In this example we wanted to know at which pressure the maximum zone-centre phonon frequency without LO shift of TiMoN2 (P-6m2) reached 632 cm⁻¹, within 1 cm⁻¹. We answered this with PET-OMat-S calculations in UPET. We could only run calculations at 0, 3, 6 and 9 GPa, so we limited the search to these settings.

At 0 GPa, the first calculation gave 628 cm⁻¹. We had started at one end of the range, and the result there was already too low. Because no setting lay further out on that side, the search could only continue in the other direction. The next run used 3 GPa and returned 632 cm⁻¹. The value lay within the tolerance, and the search was complete after two runs.